### Locating a target value of elastic constant C13 among crystals of space group R-3m

We sought, among 15 crystals of space group R-3m, a crystal with an elastic constant C13 of 97 GPa, within 8 GPa. The elastic constant C13 was calculated for one candidate at a time with PET-OMAD-S in UPET. For reference, the values of volume per atom obtained in earlier calculations are summarised below for all candidates.

```
candidate   volume per atom (Å³)
Hf3NbN4                     11.2
Ca4Au2PbBi                  26.1
Hf5CN4                      11.5
Zn2GaIn3O8                  12.1
HfTi4N5                      9.7
LuTlSe2                     26.7
TaAgP2                      16.4
Zn6As3P                     19.4
TaNb4N5                     10.5
ZrTa4C5                     11.2
YScAl2As4                   19.9
Ba2AsCl                     35.4
Sr2PI                       33.3
PtSn3S8                     22.4
TaNb                        18.2
```

Previous results for crystals of space group R-3m show a general tendency for the elastic constant C13 to be lower when the volume per atom is larger, and candidates were chosen with this in mind. For HfTi4N5, taken first, the result is 190 GPa. As the result exceeds the target, we turned to Zn6As3P, whose volume per atom is larger (19.4 Å³). The calculated value is 53 GPa. From the last two results, a linear estimate gives a volume per atom of approximately 16.3 Å³. Among the candidates not yet calculated, TaAgP2 (16.4 Å³) is nearest, and its value is 94 GPa. Its value matches the target of 97 GPa within the tolerance, so this is the crystal being looked for.